At which biaxial strain in the (11-20) plane does the mean nearest-neighbour distance of Au5Sn (R32) come to 2.8384 Å, within 0.0050 Å? Calculations with PBEsol in SIESTA are used to answer this. The available settings were limited to -4.5, -3, -1.5 and 0 %.

At −4.5 %, the first run yields 2.7950 Å. So far the result is too low, and because stretching a crystal usually moves its atoms apart, the search moves to −3 %. There the calculation gives 2.8358 Å. This is within the tolerance, and the search ends after two runs.